Finding the biaxial strain in the (010) plane that gives MnFe4Ni11 (Cm) a wanted density

We want the density of MnFe4Ni11 (Cm) to be 8.38 g/cm³, within 0.01 g/cm³, and vary the biaxial strain in the (010) plane to get there. The calculations use MEAM in LAMMPS. The calculations are limited to -1.2, 0, +1.2 and +2.4 %, and no other settings are possible.

The first run, at +2.4 %, gives 8.29 g/cm³.

The value so far is too low. Since stretching a crystal usually lowers its density, the next setting should lie on the side that corrects this, so the next run uses 0 %. It gives 8.46 g/cm³.

Drawing a straight line through the last two points puts the target near +1.1 %. We run at +1.2 %, the closest setting, and get 8.38 g/cm³.

This is within the tolerance, so the search stops here.